Finding a crystal with a set ionisation energy among films with (10-10) faces that contain arsenic

The question was which of 12 films with (10-10) faces that contain arsenic has an ionisation energy of 5.764 eV, within 0.050 eV. We calculated the ionisation energy for one candidate at a time with HSE06@PBE in GPAW. Structure relaxation had been done in advance, with PBEsol. The band gap of each candidate was already known from earlier calculations and is listed below.

```
candidate             crystal structure                     film  band gap (eV)
Ga3SbAs2(10-10)                       –  10 Å, Sb at the surface          0.758
Li6SbAs(10-10)                     R-3m                    6.5 Å          1.081
GaAs(10-10)                    wurtzite                   13.9 Å          1.471
Al3In3SbAs3P2(10-10)               P31m                   12.4 Å          1.728
AlAs(10-10)                    wurtzite                   13.9 Å          2.146
AlGa3In2As6(10-10)                 P31m                    6.1 Å          1.368
Ga3Sb2As(10-10)                       –  11 Å, As at the surface          1.105
Ga3As2P(10-10)                   P6_3mc                   10.2 Å          1.697
Al6SbAs5(10-10)                    P31m                   12.2 Å          1.984
Ga5InAs6(10-10)                    P31m                   12.1 Å          1.782
Ga3As2N(10-10)                        –   10 Å, N at the surface          0.484
Al6SbAs3P2(10-10)                  P31m                   18.1 Å          2.101
```

Earlier results had shown that, for films with (10-10) faces that contain arsenic, the band gap and ionisation energy mostly rise together, a larger band gap going with a higher ionisation energy. This informed the choice. The first candidate was Al6SbAs3P2(10-10), and its ionisation energy came out as 5.673 eV. The result fell short of the target, so we went to AlAs(10-10), whose band gap of 2.146 eV is larger. It gave 5.737 eV. It was within the tolerance, so this crystal was the one sought and the search stopped.